Crystals that contain lanthanum screened by volume per atom

Among 9 crystals that contain lanthanum, a crystal with a volume per atom of 15.9 Å³, within 0.5 Å³, was sought. Candidates were calculated one after another with PBE in VASP.

The candidates and their known values of mean atomic mass were as follows.

```
candidate            mean atomic mass (u)
LaNiCu12 (Fm-3c)                     68.6
La3AlGa2O9 (P-3m1)                   48.5
La2SmNi2Sb7 (Cmmm)                  116.5
La2Al3Ru (R-3m)                      76.6
LaMnPtGe2 (P4/nmm)                  106.8
La2Te2BrCl (Pmc2_1)                 108.1
LaSi2 (I4_1/amd)                     65.0
LaSc2AlO6 (R32)                      35.2
SrLiLaSn3O9 (P3m1)                   48.9
```

Among crystals that contain lanthanum, a higher mean atomic mass had mostly gone with a larger volume per atom in earlier results, and the candidates were chosen accordingly. First, La3AlGa2O9 was calculated, giving 11.7 Å³. Since the value was below the target, the search moved to a higher mean atomic mass with LaNiCu12, at 68.6 u, which gave 13.9 Å³. A result that low called for a higher mean atomic mass. The next candidate, La2Al3Ru, with a mean atomic mass of 76.6 u, gave 21.0 Å³. The search was stopped at this point. Judged by the results and by the rule behind the search, the crystal sought should have had a mean atomic mass from 68.6 u to 76.6 u. None of the untried candidates lay within these bounds. The closest value recorded, 13.9 Å³, belonged to LaNiCu12.